## Finding a target formation energy among crystals of space group I4/mmm that contain arsenic

Among 9 crystals of space group I4/mmm that contain arsenic, one with a formation energy of -0.29 eV/atom, within 0.01 eV/atom, was sought. Each candidate was calculated in turn with PBE in the unnamed plane-wave code.

The table below lists the mean nearest-neighbour distance of the candidates, taken from earlier calculations.

| candidate | mean nearest-neighbour distance (Å) |
|---|---|
| Sr4As2O | 2.754 |
| KMn2As2 | 2.599 |
| KCr2As2 | 2.675 |
| BaMnBiAs | 2.962 |
| CaMnBiAs | 2.870 |
| SrMnBiAs | 2.916 |
| LaMnBiAs | 2.871 |
| BaSr3Ag8As8 | 2.831 |
| KFe2As2 | 2.552 |

In earlier results for crystals of space group I4/mmm that contain arsenic, those with a larger mean nearest-neighbour distance mostly had a lower formation energy, and this trend guided the search.

The search began with CaMnBiAs, whose formation energy came out as -0.51 eV/atom. Since the value was too low, Sr4As2O was calculated next, as its mean nearest-neighbour distance of 2.754 Å was smaller. The result was -1.61 eV/atom. Contrary to the rule of thumb, Sr4As2O took the value further from the target. The mean nearest-neighbour distance alone did not decide the outcome, and the search went on. To raise the value, a smaller mean nearest-neighbour distance was needed. KFe2As2, with a mean nearest-neighbour distance of 2.552 Å, came next and gave -0.29 eV/atom. This crystal satisfied the target within the tolerance, and no further candidates were checked.